**Finding a crystal with a chosen band gap among crystals of space group P4_12_12**

The task is to find, among 10 crystals of space group P4_12_12, a crystal with a band gap of 5.83 eV give or take 0.20 eV. We work through the candidates one by one, using HSE06 in VASP 6.6.1. For the geometry, we relied on structures that had already been relaxed with PBEsol.

We already know the mean atomic mass of all candidates, as the following table shows.

| candidate | mean atomic mass (u) |
|---|---|
| LiGaO2 | 27.17 |
| NaFeO2 | 27.71 |
| SiO2 | 20.03 |
| LiScO2 | 20.97 |
| TiO2 | 26.62 |
| SnF2 | 52.24 |
| CO2 | 14.67 |
| TeO2 | 53.20 |
| LiInO2 | 38.44 |
| LiAlO2 | 16.48 |

We can use what earlier results tell us about crystals of space group P4_12_12. In these, the ones with a higher mean atomic mass mostly have a smaller band gap, and this steers the search.

1. The first candidate is LiAlO2, and its band gap comes out at 6.53 eV.
2. The value lies above the target, so we turn to LiScO2, whose mean atomic mass of 20.97 u is higher. It comes out at 5.91 eV.

This is the crystal that meets the target, found after two runs.